### Finding the pressure that gives CdAs2O6 (P-31m) the wanted density

I want to find the pressure at which CdAs2O6 (P-31m) has a density of 5.98 g/cm³, to within 0.01 g/cm³. The runs use PBEsol in Quantum ESPRESSO. For reference, the settings that can be run are 0, 1.5, 3 and 6 GPa. Values in between cannot be computed directly.

The run at 0 GPa comes out at 5.86 g/cm³. The value so far is too low. Since pressure raises the density, the next run moves to 1.5 GPa, which gives 5.92 g/cm³. A linear estimate from the last two points puts the target near 3.0 GPa. I run at 3 GPa, the closest setting, and get 5.98 g/cm³. The target is reached at 3 GPa, where the value is 5.98 g/cm³. In total, three runs were made.